**Crystals that contain niobium: selection by density of states near the Fermi level**

The question addressed was which of 12 crystals that contain niobium would have a density of states near the Fermi level of 0.48 states/eV per atom with a tolerance of 0.02 states/eV per atom. Calculations with HSE06 in the unnamed plane-wave code were performed on one candidate at a time. Before these calculations, the structures were relaxed with r2SCAN.

The candidates are listed below together with their mean atomic mass, which was known in advance.

| candidate | structure | mean atomic mass (u) |
|---|---|---|
| NbCu2Pt | P4/mmm | 103.77 |
| Ta2NbWSi4 | Pmm2 | 93.87 |
| HfNbSi | Ima2 | 99.83 |
| Ta2Nb2CN3 | P3m1 | 75.22 |
| BaSrTiNbO6 | F-43m | 46.17 |
| Nb2P3 | P-6m2 | 55.75 |
| NbPt2Mo5 | P-4m2 | 120.35 |
| Ti3NbAl2N2 | P3m1 | 39.81 |
| NbVC2 | R-3m | 41.97 |
| NbGe2 | P6_222 | 79.39 |
| Hf2TiNbN2 | Amm2 | 87.63 |
| TaNbCN | Pmm2 | 74.97 |

For crystals that contain niobium, previous results indicated that the mean atomic mass and the density of states near the Fermi level mostly rose together, those with a higher mean atomic mass having a higher density of states near the Fermi level. This informed the selection.

1. NbVC2 was calculated first, and its density of states near the Fermi level was found to be 0.32 states/eV per atom.
2. To raise the result, a candidate with a higher mean atomic mass was selected, namely TaNbCN (74.97 u). It gave 0.43 states/eV per atom.
3. By a linear estimate from the two latest results, the target corresponds to a mean atomic mass of about 89.97 u. The closest remaining candidate, Hf2TiNbN2 at 87.63 u, yielded 0.32 states/eV per atom.
4. The value for Hf2TiNbN2 departed from the target rather than approaching it, indicating that factors other than the mean atomic mass were involved. To raise the result, a candidate with a higher mean atomic mass was selected, namely NbCu2Pt (103.77 u). It gave 0.75 states/eV per atom.
5. A straight line through the last two results put the target at a mean atomic mass of about 93.64 u. Of the candidates left, Ta2NbWSi4 came nearest, at 93.87 u, and it gave 0.34 states/eV per atom.
6. A linear estimate based on the last two results gave a mean atomic mass of about 97.25 u. The candidate HfNbSi, with 99.83 u, was closest and resulted in 0.47 states/eV per atom.

This crystal satisfied the requirement of 0.48 states/eV per atom, and the search closed after six runs.